Selection of a crystal with a prescribed ionisation energy from sheets that contain bromine

This entry documents a search among 13 sheets that contain bromine for an ionisation energy of 6.3 eV (tolerance 0.1 eV), evaluating candidates individually with rev-vdW-DF2 in VASP. Values of band gap from earlier calculations are available for all candidates and are shown here.

| candidate | form | band gap (eV) |
|---|---|---|
| CdBr2 | 5 layers | 2.7 |
| ZrPbBr6 | single layer | 2.7 |
| AlTlBr4 | 2 layers | 2.6 |
| CrBrO | 2 layers | 0.4 |
| Ni2BrCl3 | 2 layers | 0.6 |
| La2GeBr2 | 3 layers | 0.4 |
| GePbPBr | 2 layers | 0.6 |
| CrSBr | 2 layers | 0.3 |
| GaSBr | single layer | 1.4 |
| Al2InTlBr8 | single layer | 2.4 |
| AuBr | 3 layers | 1.5 |
| Ge2BrN | single layer | 1.1 |
| WMoBr4O4 | 2 layers | 0.9 |

Among sheets that contain bromine, a larger band gap has mostly gone with a higher ionisation energy in earlier results, and the search uses this as a guide.

Calculated first, La2GeBr2 has an ionisation energy of 4.9 eV.

Since the result is below target, Al2InTlBr8 is chosen for its larger band gap of 2.4 eV. It gives 6.2 eV.

This crystal is the one that was sought, and the search ends here.